This section looks for the biaxial strain in the (001) plane that brings the strain normal to the plane of ZrO2 (Pca2_1) to 0.30 % within 0.06 %. Each run is an r2SCAN calculation in the unnamed plane-wave code. Calculations are limited to this set: -1, -0.5, +0.5 and +1 %.

The first setting is -1 %, which gives 0.63 %. The result so far is too high. Since a crystal that is stretched in a plane usually gets thinner across it, the next run uses +0.5 %, which gives -0.30 %.

Drawing a straight line through the last two results, the target lies near -0.47 %. The nearest available setting, -0.5 %, gives 0.31 %. That falls within the tolerance, so the search is finished.